At which biaxial strain in the (0001) plane does the volume per atom of Al3NiAg (P3m1) reach 16.497 Å³, within 0.050 Å³? This is answered by calculations with PBE in GPAW. The possible settings for a run are limited to 0, +1.2, +2.4 and +3.6 %, so the answer has to be found among these values.

A first calculation at 0 % returns 15.900 Å³. The present result is too low, and stretching a crystal usually gives it more volume. This points to +2.4 % as the next setting. There the value comes out at 16.513 Å³. This value satisfies the tolerance, so the protocol stops at this point.